The candidates are 12 crystals that contain bromine. The goal is an effective electron mass of 0.21 mₑ, within 0.01 mₑ. We calculate the effective electron mass of one candidate after another, with r2SCAN in VASP 6.6.1.

Earlier calculations provide the band gap. The table shows it for each candidate.

| candidate | band gap (eV) |
|---|---|
| CsPbBr2Cl (P4/mmm) | 2.096 |
| Cs2Pb2IBr5 (I4/mmm) | 1.907 |
| K3BrO (Pm-3m) | 1.354 |
| Mg4CBr4 (I4/mmm) | 1.479 |
| Cs2Sn2BrCl5 (I4/mmm) | 0.829 |
| Na2InH4BrO4 (P4/nmm) | 3.930 |
| CsPbIBr2 (P4/mmm) | 1.794 |
| CsNaGe2Br6 (Pm) | 3.354 |
| Ag4Br3Cl (P-43m) | 1.512 |
| RbCdBr3 (P6_3/mmc) | 3.426 |
| Pb2CBr2O3 (P4/mbm) | 3.242 |
| Rb6Br5Cl (C2/m) | 4.910 |

We choose by band gap. For crystals that contain bromine, a larger band gap has mostly gone with a larger effective electron mass. Start with Na2InH4BrO4. The result is 0.43 mₑ. Above the target. The next candidate, CsPbBr2Cl, has a smaller band gap of 2.096 eV. It gives 0.23 mₑ. A linear estimate from the last two results gives a band gap of about 1.913 eV. The closest remaining candidate is Cs2Pb2IBr5 (1.907 eV). Its result is 0.21 mₑ. So this is the crystal we wanted. It meets 0.21 mₑ.